**Searching crystals that contain scandium for a chosen formation energy**

We are looking for a crystal with a formation energy of -1.3529 eV/atom, within 0.0900 eV/atom, among 9 crystals that contain scandium. The formation energy of each candidate is calculated with MACE-MPA-0 in MACE, one by one. The mean nearest-neighbour distance of every candidate is known from previous calculations. Here they are:

| candidate | structure | mean nearest-neighbour distance (Å) |
|---|---|---|
| La3Sc | Imm2 | 3.520 |
| LiScO2 | P-6m2 | 2.065 |
| Sc2InN3 | C2/m | 2.246 |
| Sc6AlBiN8 | Pmm2 | 2.210 |
| Sc3BiO6 | R-3 | 2.110 |
| YScO3 | Pmm2 | 2.162 |
| YSc4AlN6 | Cm | 2.176 |
| Y3ScO6 | R3 | 2.177 |
| ScAl2BiO6 | I-42m | 1.985 |

Earlier results for crystals that contain scandium offer a useful guide: those with a larger mean nearest-neighbour distance mostly have a higher formation energy as well.

1. The first candidate is LiScO2, with a formation energy of -3.0174 eV/atom.
2. That falls short of the target, which points to a larger mean nearest-neighbour distance. The choice is Sc6AlBiN8, with a mean nearest-neighbour distance of 2.210 Å, and it comes out at -1.4037 eV/atom.

This crystal fits the target of -1.3529 eV/atom, and the search ends here.